On the choice of biaxial strain in the (001) plane for a specified volume per atom in ZrN (rock salt)

For ZrN (rock salt), the biaxial strain in the (001) plane is sought at which the volume per atom equals 12.26 Å³ within a tolerance of 0.02 Å³. The calculations use PET-OMAD-S in UPET. At settings other than 0, +0.8, +1.6 and +2.4 %, no runs could be done.

The search begins at +0.8 %, where the result is 11.94 Å³. The current result is too low, and stretching a crystal usually gives it more volume. This fixes the side on which the next setting is chosen. At +1.6 % the calculation gives 12.09 Å³. A straight line fitted through the two latest points meets the target near +2.51 %. The closest setting available, +2.4 %, yields 12.25 Å³. The result therefore agrees with the target of 12.26 Å³ within the tolerance, and no further run is needed.

The runs are summarized below in the order in which they were performed.

\begin{tabular}{lr}
\hline
strain (\%) & volume per atom (Å³) \\
\hline
0.8 & 11.94 \\
1.6 & 12.09 \\
2.4 & 12.25 \\
\hline
\end{tabular}